The aim is to establish, by PBE+D3 calculations in ABINIT, the strain along [001] under uniaxial stress at which the band gap of MgO (rock salt) equals 4.734 eV to within 0.009 eV. The geometries used here are those obtained from an earlier relaxation with PBEsol. Only the settings -1.6, -0.8, 0, +0.8 and +1.6 % are available for calculation.

We began at 0 %, which gives 4.784 eV. That is too high. To establish the direction, a second run at +1.6 % was made, giving 4.670 eV. A straight line through the last two runs reaches the target at about +0.70 %. The nearest available setting is +0.8 %, which gives 4.728 eV. That is close enough to the target, and the search stops at this point.